For TaN (P-62m), the share of Ta replaced by Nb is to be found at which the lattice parameter c equals 2.8887 Å within 0.0004 Å. Runs are made with PBEsol in VASP. Calculations are available only at the settings 0, 16.7, 50, 83.3 and 100 %.

At 16.7 %, a value of 2.8954 Å is obtained. As the result is too high and a single run does not indicate the direction, a second calculation is performed at 83.3 %, yielding 2.8889 Å. The tolerance is met, and no further runs are needed. In all, two runs were made.